Finding a target Debye temperature among crystals of space group Aem2

Which of these 11 crystals of space group Aem2 reaches a Debye temperature of 173 K within 4 K? Running them in turn with PET-OMAD-S in UPET. Known from earlier runs: the mean nearest-neighbour distance of each candidate. See the table.

| candidate | mean nearest-neighbour distance (Å) |
|---|---|
| ZnCd2HgSe2S2 | 2.468 |
| Hg2GeSe4 | 2.479 |
| CdPbAs2 | 2.637 |
| CdGeAs2 | 2.464 |
| Mo2Si3Ge | 2.592 |
| CdCu2SnSe4 | 2.423 |
| ZnCuAgSnTe4 | 2.602 |
| CdSiAs2 | 2.405 |
| Ga2CuAgSe4 | 2.403 |
| CdCu2SnTeSe3 | 2.467 |
| CdCu2SnTe4 | 2.604 |

Earlier results on crystals of space group Aem2: as the mean nearest-neighbour distance rises, the Debye temperature mostly falls. A larger mean nearest-neighbour distance usually means a lower Debye temperature. This guides which candidate to try.

CdCu2SnTe4 first. Result: 162 K.

Too low a result points to a smaller mean nearest-neighbour distance, and Mo2Si3Ge, at 2.592 Å, is calculated next, yielding 634 K.

Over target, so larger mean nearest-neighbour distance next. Candidate ZnCuAgSnTe4, mean nearest-neighbour distance 2.602 Å. Result: 170 K.

So this crystal meets the target of 173 K. Search finished after three runs.